Locating a given density among crystals that contain zirconium

Out of 11 crystals that contain zirconium, the search looks for one with a density of 5.58 g/cm³ ± 0.20 g/cm³. Each candidate is calculated in turn with PBEsol in CP2K 2026.2.

The candidates and their known mean atomic mass are as follows.

| candidate | mean atomic mass (u) |
|---|---|
| ZrHfSi2Ge2 (C2) | 79 |
| Zr3Ru2WSi3 (Amm2) | 83 |
| BaSrZr2O6 (Fm-3m) | 50 |
| ZrSO (P2_13) | 46 |
| ZrTiRe4 (P6_3mc) | 147 |
| ZrTaN2 (P-6) | 75 |
| ZrNbNO3 (P2_1) | 41 |
| ZrNiSn (half-Heusler) | 90 |
| Zr2Hf3SnO2 (C2) | 109 |
| ZrGeO4 (P2_1/c) | 38 |
| Sr2ZrPbO6 (Amm2) | 57 |

Earlier results for crystals that contain zirconium show that those with a higher mean atomic mass mostly have a higher density. This guides the choice of the next candidate. For ZrTaN2, the first crystal calculated, the density is 10.44 g/cm³. As the result exceeds the target, the next candidate should have a lower mean atomic mass. ZrNbNO3, with 41 u, yields 6.07 g/cm³. To bring the result down, a crystal with a lower mean atomic mass is chosen, namely ZrGeO4 at 38 u, and it yields 5.61 g/cm³. This crystal is the one that was sought, and the search ends here.